Band gap of MoSe2 (R3m) as a function of biaxial strain in the (0001) plane

The target is a band gap of 0.674 eV for MoSe2 (R3m), within 0.007 eV. The setting to vary is the biaxial strain in the (0001) plane. Each run uses LDA in GPAW 26.7.0. Runs are possible only at -1.5, -0.75, 0, +0.75 and +1.5 %.

The calculation at −0.75 % comes first. It gives 0.750 eV. The result is too high. To find which way to go, the next run is at +0.75 %. It gives 0.679 eV. This is within the tolerance. The search ends.